### Which biaxial strain in the (001) plane gives SiSn (C2/c) the minimum direct gap we want?

Here the task is to tune the biaxial strain in the (001) plane until the minimum direct gap of SiSn (C2/c) is 0.55 eV, within 0.01 eV. The runs are done with revPBE in GPAW. For the geometry, we used structures that had already been relaxed with PBE. The available runs cover -1, -0.5, 0, +0.5 and +1 %, and no other settings.

The first run, at +1 %, gives 0.37 eV.

With 0 %, the next run gives 0.50 eV. This is the only direction left, because the first run used the last setting at one end of the range and its value was too low.

A linear estimate based on the last two runs points to about −0.38 %. We take the nearest available setting, −0.5 %, which gives 0.56 eV.

This lies within the tolerance of the target, so no further runs are needed.